The aim is to find the biaxial strain in the (110) plane at which the minimum direct gap of GaCuSe2 (I-42d) reaches 0.48 eV, to within 0.01 eV. Calculations with r2SCAN in VASP 6.6.1 are used for this. The available settings are limited to -1.6, -0.8, 0, +0.8 and +1.6 %.

Starting at 0 % gives 0.56 eV. Too high, but a single run cannot show which way to go. A second run at -1.6 % gives 0.65 eV. Drawing a straight line through the last two results gives about +1.42 %, so the next run is at +1.6 %, the nearest setting. It gives 0.48 eV. That meets the target of 0.48 eV within the tolerance, and the search stops after three runs.